**Finding the pressure that gives Al2BN3 (P3m1) a chosen change in volume per atom**

At which pressure does the change in volume per atom of Al2BN3 (P3m1) come to -2.4 %, within 0.1 %? Calculations with r2SCAN in VASP give the answer. Results can be looked up for the settings 2, 4, 6 and 8 GPa, but not for any intermediate setting.

Starting at 2 GPa, we obtain -0.8 %.

The first run was made at an extreme setting, and the result was above the target. Only one side of the range is left to try. With 6 GPa the value is -2.4 %. This is within the tolerance, so the search stops here.